At which pressure does the lattice parameter a of Al4AuPd (R-3m) come to 4.1768 Å, within 0.0050 Å? Calculations with MACE-MPA-0, carried out in MACE 0.3.16, are used to answer this. The settings for which runs can be made are limited to 0, 2.5, 5, 7.5 and 10 GPa. Values between or beyond these cannot be calculated.

A first run is made at 0 GPa. It gives 4.2329 Å.

With the value too high, the choice of the next setting follows from physics: pressure usually shortens the lattice parameters. The run at 5 GPa gives 4.1758 Å.

The target is thus met within the tolerance, and the search concludes after two runs.

An interpolation between the runs places the exact value of 4.1768 Å at about 4.91 GPa.